## Finding the biaxial strain in the (001) plane that gives In6Bi5Sb (Pmm2) the wanted mean nearest-neighbour distance

This search concerns In6Bi5Sb (Pmm2). We want the biaxial strain in the (001) plane at which its mean nearest-neighbour distance is 3.146 Å, within 0.001 Å. All runs use PBE in VASP. Pick the setting from this list: -1, 0, +1 and +2 %. Other values cannot be run.

The search starts at 0 %, with a result of 3.127 Å. So far the result is too low. We use a known fact here: stretching a crystal usually moves its atoms apart. This points to +1 %, which gives 3.136 Å. We draw a straight line through the last two results. It meets the target at about +2.1 %. We run at +2 %, the closest setting we have, and get 3.146 Å. That meets the target of 3.146 Å. No more runs are needed.